How the pressure sets the lattice parameter a of ReWO6 (P4/mmm)

Here we want to know what pressure brings the lattice parameter a of ReWO6 (P4/mmm) to 5.2867 Å, within a tolerance of 0.0040 Å. Each step is a calculation with PET-MAD-S 1.6 using UPET. For this question, the allowed settings are 0, 3, 6 and 9 GPa. A run at any other setting is not possible.

As a first run, we take 0 GPa. This gives 5.3382 Å. So far the value is too high. Since pressure usually shortens the lattice parameters, the next setting should lie on the side this points to, so we try 6 GPa. It gives 5.2949 Å. The last step went the right way but not far enough, so we go further, to 9 GPa. This gives 5.2751 Å. At the end we have to accept that no setting fits. The target, 5.2867 Å, falls between the results for the neighbouring settings 6 GPa and 9 GPa, and neither is within the tolerance. Closest is 6 GPa, at 5.2949 Å. If we join the two results with a straight line, it crosses the target at about 7.2 GPa.